Selection of a crystal of prescribed band gap from crystals of space group I4mm

Sequential optB86b-vdW calculations in VASP are used to identify, among 9 crystals of space group I4mm, a crystal with a band gap of 1.754 eV within 0.080 eV. Geometries were taken from a preceding PBE relaxation. The candidates and their known mean atomic mass:

| candidate | mean atomic mass (u) |
|---|---|
| Rb2TaNbO6 | 54.08 |
| BaTi2PbO6 | 53.63 |
| WSiGe | 94.85 |
| SrTi2PbO6 | 48.65 |
| SnP | 74.84 |
| BaTi2SnO6 | 44.78 |
| BaCaTi2O6 | 36.91 |
| CeNi2SiGe | 71.64 |
| Ba2Pd4SbAsP2 | 95.90 |

Candidates are ordered using a trend found earlier for crystals of space group I4mm, in which a higher mean atomic mass mostly goes with a smaller band gap.

The first candidate, WSiGe, gives a band gap of 0.000 eV.

The last value lies below the target. Moving to a lower mean atomic mass, Rb2TaNbO6 (54.08 u) is calculated, and 1.931 eV is obtained.

The next candidate, CeNi2SiGe, has a higher mean atomic mass of 71.64 u, chosen because the last result was too high. Its result is 0.000 eV.

We find no crystal that meets the criterion. The expected mean atomic mass lies between 54.08 u and 71.64 u, as inferred from the computed values and the rule used to select candidates. None of the candidates not yet computed has a mean atomic mass in that range. The closest computed value, 1.931 eV, belongs to Rb2TaNbO6.